The question now is at which biaxial strain in the (0001) plane the volume per atom of WSe2 (P6_3/mmc) reaches 20.624 Å³, to within 0.060 Å³. I answer it with rev-vdW-DF2 calculations in CP2K. I can only run the calculation at -2, -1, 0, +1 and +2 %, so I will restrict the search to these settings.

To start, I take 0 % and get 20.967 Å³. The value so far is too high. Since stretching a crystal usually gives it more volume, I move to -2 %, which gives 20.327 Å³. If the value changed linearly, the target would be reached at about -1.1 %. The closest available setting is -1 %. It gives 20.648 Å³. The result lies within the tolerance of the target, so I am done after three runs.